Here the target is a transverse strain of -0.46 % for Zr3HfSe6S2 (Pm), within 0.09 %, and the quantity we vary is the strain along [010] under uniaxial stress. Calculations are done with SevenNet-0+D3(BJ) in SevenNet 0.13.0. Keep in mind that calculations are available only at -3, -1.5, +1.5 and +3 %, so the answer has to be one of these settings.

At -1.5 %, the first calculation yields 0.43 %. So far the result is too high. Recall that a crystal that is stretched in one direction usually shrinks across it. Following that, we try +3 % next and obtain -0.83 %. A linear estimate from the last two points puts the target near +1.7 %. We take the closest setting, +1.5 %, and obtain -0.42 %. The result lies within the tolerance, and we are done.